Screening crystals of space group R-3m for a target formation energy

Among 12 crystals of space group R-3m, we look for one whose formation energy is -1.945 eV/atom, give or take 0.070 eV/atom, using PBE in Quantum ESPRESSO to calculate one candidate after another.

What is known in advance is the mean atomic mass of each candidate, given in the following table.

| candidate | mean atomic mass (u) |
|---|---|
| Zr2SiC | 55.6 |
| LiTlF4 | 47.9 |
| Na2Ti3Cl8 | 36.4 |
| HgSn3S4 | 85.6 |
| Mg2Ga3InO8 | 35.8 |
| ZnGeO2 | 42.5 |
| Mn3Co2O5 | 36.3 |
| In2Co3 | 81.3 |
| Mg2GaIn3O8 | 42.2 |
| YSc2Ga2N5 | 38.8 |
| IrRuSi4 | 67.6 |
| LiGaO2 | 27.2 |

Among crystals of space group R-3m, a higher mean atomic mass has mostly gone with a higher formation energy in earlier results, and the search uses this to pick candidates.

1. The search starts with ZnGeO2, whose formation energy turns out to be -0.899 eV/atom.
2. The value is above the target, so the next choice is LiGaO2, with a lower mean atomic mass of 27.2 u, and it gives -1.949 eV/atom.

That matches the target of -1.945 eV/atom within the tolerance, so the search ends with this crystal.